Which of 10 crystals that contain germanium has a Debye temperature of 319.7 K, within 10.0 K? Candidates are calculated one at a time with MACE-MPA-0 in MACE 0.3.16. From earlier runs, the volume per atom of each candidate is as follows.

```
candidate          volume per atom (Å³)
RbAlGeO4 (P6_3)                  16.718
Rb4GeO4 (P-1)                    22.168
Pt2SiGe (P4mm)                   15.299
InCo4Ge3 (R3)                    13.330
Cs3AgGe4 (Pmmn)                  38.387
Ba4SiGe3O12 (P1)                 17.548
BaSi3GeO9 (P-6c2)                13.358
Cu4SiGeO8 (I-4)                  11.967
Co3PtSi3Ge (Pm)                  12.953
NiPdSiGe (Pmm2)                  13.846
```

Previous data on crystals that contain germanium link a larger volume per atom to a lower Debye temperature in most cases, and that steers which candidate comes next.

Ba4SiGe3O12 is calculated first and gives 294.8 K. Below target, so the next pick is Pt2SiGe, whose volume per atom, 15.299 Å³, is smaller. Result: 283.3 K. Pt2SiGe moves the value away from the target, contrary to the rule of thumb. The volume per atom alone does not decide the outcome, so the search continues. With the value too low, Co3PtSi3Ge comes next for its smaller volume per atom of 12.953 Å³, and it gives 445.8 K. The two most recent results, joined by a straight line, point to a volume per atom of roughly 14.773 Å³. NiPdSiGe, with 13.846 Å³, is the nearest remaining candidate, and its calculation gave 312.5 K. Found it. This crystal meets the tolerance after four runs.